## Picking a crystal by Debye temperature from among crystals of three elements

We have 12 crystals of three elements, and we want the one whose Debye temperature comes to 738.6 K, give or take 20.0 K. Each candidate gets its own MACE-MPA-0 calculation in MACE.

From earlier calculations, we already know the volume per atom of each candidate:

\begin{tabular}{lr}
\hline
candidate & volume per atom (Å³) \\
\hline
ScAgO3 (cubic perovskite) & 12.9 \\
In8AsP7 (R3) & 24.8 \\
ZrHfAl6 (Cmcm) & 17.0 \\
Zn2GeO3 (C2) & 12.9 \\
KAsO2 (R-3m) & 14.7 \\
Ca2Cr2O5 (P4/mmm) & 12.4 \\
TiSi3C4 (P-4m2) & 11.2 \\
CoPdPt (I4mm) & 14.2 \\
Co2RhRu (P2/m) & 13.1 \\
NbWGe4 (P4/mmm) & 16.0 \\
ThLaZn4 (Pmmm) & 22.1 \\
Zr5WN6 (C2/m) & 11.9 \\
\hline
\end{tabular}

To choose the next candidate, we lean on earlier results for crystals of three elements, which show that those with a larger volume per atom mostly have a lower Debye temperature.

Our first choice is In8AsP7, and we get 257.7 K.

This is below the target. The next crystal is Zn2GeO3, whose volume per atom of 12.9 Å³ is smaller. It gives 357.0 K.

As the result falls short of the target, TiSi3C4, with a smaller volume per atom of 11.2 Å³, is calculated next and gives 772.4 K.

If we draw a straight line through the last two points, the target sits near a volume per atom of 11.3 Å³. The nearest remaining candidate is Zr5WN6, at 11.9 Å³, which gives 524.6 K.

Here is where the search stops. The rule that guided us, together with everything computed so far, puts the volume per atom we need somewhere between 11.2 Å³ and 11.9 Å³, and none of the remaining candidates lies in that range. The nearest result came from TiSi3C4, with 772.4 K, compared with the target of 738.6 K.